Which of 9 films that contain zinc has an electron affinity of 3.88 eV, within 0.05 eV? The electron affinity was calculated for one candidate at a time with PBEsol+D3 in SIESTA. The geometries were taken from an earlier relaxation performed with PBE.

The table below gives, for each candidate, the band gap obtained in earlier calculations.

| candidate | crystal structure | film | band gap (eV) |
|---|---|---|---|
| Zn3CdO4(11-20) | P3m1 | 5.0 Å | 1.46 |
| MgZn3Se2S2(11-20) | P3m1 | 10.0 Å | 2.38 |
| ZnCdO2(11-20) | R3m | 6.9 Å | 1.03 |
| Mg2ZnCdO4(11-20) | P3m1 | 6.7 Å | 1.63 |
| Zn2CdO3(11-20) | P3m1 | 10.1 Å | 0.85 |
| ZnS(10-10) | P6_3mc | 13.3 Å | 2.04 |
| MgZnO2(11-20) | R3m | 6.5 Å | 2.09 |
| MgZn4SeS4(11-20) | R3m | 5.9 Å | 2.91 |
| ZnO(10-10) | wurtzite | 8.5 Å | 1.23 |

The selection is guided by earlier results for films that contain zinc: in these, a larger band gap mostly goes with a smaller electron affinity.

For Zn2CdO3(11-20), the first candidate, the calculated electron affinity is 4.86 eV. The value lies above the target. ZnS(10-10), whose band gap is larger at 2.04 eV, is therefore calculated next and gives 3.87 eV. Since the value is within the tolerance, this crystal is identified as the one sought, and no further candidates need to be examined.